**Pressure needed for the target density of states near the Fermi level of V (bcc)**

At which pressure does the density of states near the Fermi level of V (bcc) come to 1.642 states/eV per atom, within 0.007 states/eV per atom? We answer this with r2SCAN calculations in the unnamed code. Calculations can be run at 0, 4, 8, 12 and 16 GPa and at no other settings.

At 0 GPa, the first run gives 1.663 states/eV per atom. Since the first run, at an extreme setting, came out too high, settings on only one side are left. Next: 8 GPa, giving 1.595 states/eV per atom.

A straight line through the last two results meets the target at about 2.5 GPa, so we run at the nearest available setting, 4 GPa, and get 1.627 states/eV per atom. The target of 1.642 states/eV per atom lies between the results for 0 GPa and 4 GPa, which are neighbouring settings, but neither result is within tolerance. The closest is 4 GPa, with 1.627 states/eV per atom. A straight line between the two results reaches the target at about 2.3 GPa.

The table lists every run above in the order it was made.

| pressure (GPa) | DOS within 0.2 eV of the Fermi level (states/eV per atom) |
|---|---|
| 0 | 1.663 |
| 8 | 1.595 |
| 4 | 1.627 |